Here we search among 13 crystals that contain boron for a crystal with an effective electron mass of 0.29 mₑ, give or take 0.05 mₑ. Each candidate is calculated separately with r2SCAN in VASP.

Earlier calculations have already provided the band gap for every candidate, as shown in the table below.

| candidate | structure | band gap (eV) |
|---|---|---|
| B4AsP3 | P-43m | 1.4 |
| B4As3P | P-43m | 1.4 |
| Sc2PbB2Se7 | R32 | 2.2 |
| BaGaBO4 | Pnma | 4.4 |
| CuBSe2 | I-42d | 1.7 |
| RbZn2BBr2O3 | R32 | 4.3 |
| K3Ta2NbB2O12 | Amm2 | 2.9 |
| LaScB2Se6 | R-3 | 1.8 |
| BPSe4 | I-4 | 1.5 |
| GaPbBO4 | Pnma | 3.6 |
| ScBO3 | R-3c | 4.8 |
| GaIn4BN6 | P3 | 0.6 |
| Ga2B3P2N3 | Cm | 1.4 |

Earlier work on crystals that contain boron shows a trend that helps here, since a larger band gap tends to come with a larger effective electron mass. Following this trend, we can pick the next candidate more sensibly. Our first choice is GaPbBO4. Its effective electron mass turns out to be 0.75 mₑ. This is too high, so we next try a crystal with a smaller band gap: K3Ta2NbB2O12, whose band gap is 2.9 eV. It gives 0.65 mₑ. Since the result is too high, the next candidate should have a smaller band gap. Sc2PbB2Se7, at 2.2 eV, gives 2.26 mₑ. Contrary to the rule, Sc2PbB2Se7 takes us further from the target. Clearly the band gap alone does not decide the outcome, so we carry on. To bring the value down toward the target, we pick a crystal with a smaller band gap, namely GaIn4BN6 with 0.6 eV. It yields 0.09 mₑ. This is too low, so we next try a crystal with a larger band gap: B4As3P, whose band gap is 1.4 eV. It gives 0.30 mₑ. With this result we have found the crystal we were after, and no further calculations are needed. In total, the search for 0.29 mₑ took five runs.